Which of the crystals that contain gallium reaches a given band gap

Which of 11 crystals that contain gallium has a band gap of 0.591 eV, within 0.100 eV? We calculate the band gap with AM05 in VASP, one candidate after another. For the structures, we rely on a prior relaxation with PBEsol.

The mean atomic mass of each candidate is already known and appears in the following table.

| candidate | mean atomic mass (u) |
|---|---|
| Ga2Cu2Te3S (C2) | 85.17 |
| Y2AlGaN4 (Cmmm) | 41.32 |
| YAlGa2N4 (Pm) | 38.92 |
| YAlGa2P4 (Pm) | 47.40 |
| Al2GaN3 (P6_3mc) | 27.62 |
| Li4GaIn2As (R-3m) | 50.26 |
| AlGaAsN (P3m1) | 46.41 |
| Al2GaBN4 (P3m1) | 23.82 |
| Ga3In2P5 (R3m) | 59.37 |
| Ga3In2N5 (R3m) | 50.88 |
| AlGa3O6 (Cm) | 33.21 |

The choice follows a trend from earlier results for crystals that contain gallium: where the mean atomic mass is higher, the band gap is mostly smaller. For the first candidate, AlGaAsN, the calculation yields 0.000 eV. To bring the result up, we take a crystal with a lower mean atomic mass, namely YAlGa2N4 at 38.92 u. Its result is 1.361 eV. A linear estimate from the last two results places the target near a mean atomic mass of 43.16 u. The nearest remaining candidate is Y2AlGaN4 (41.32 u), which yields 0.612 eV. The result matches the target within the tolerance, which identifies this crystal as the one sought.